### Finding a crystal with the wanted effective hole mass among crystals that contain yttrium

Our target is an effective hole mass of 0.538 mₑ, within 0.050 mₑ, among 10 crystals that contain yttrium. The effective hole mass is calculated one crystal at a time with revPBE in SIESTA. The geometries come from an earlier relaxation with PBEsol. We start from known values. Earlier calculations give the following minimum direct gaps:

\begin{tabular}{lrr}
\hline
candidate & structure & minimum direct gap (eV) \\
\hline
LaYSc2O6 & P4/mmm & 2.6 \\
LaYGa2O6 & P4/mmm & 3.2 \\
Y2Sc2AlN5 & Cm & 0.9 \\
Y3AgTeSeS3 & P-6 & 1.9 \\
YSc2AlN4 & I-4m2 & 0.4 \\
YSc4In3N8 & Pm & 1.2 \\
Y2Sc2InN5 & Cm & 1.5 \\
NaYGe2O6 & P4/mmm & 1.9 \\
KY3TeSeS3 & P-6 & 1.2 \\
YTaO4 & P2\_1 & 3.3 \\
\hline
\end{tabular}

For crystals that contain yttrium, earlier results suggest a simple rule: a larger minimum direct gap mostly means a larger effective hole mass. We follow it here.

The first candidate, KY3TeSeS3, comes out at 0.773 mₑ.

Too high, so we move to a smaller minimum direct gap and try Y2Sc2AlN5 (0.9 eV), which gives 0.542 mₑ.

Close enough to 0.538 mₑ. This crystal is the one we were after.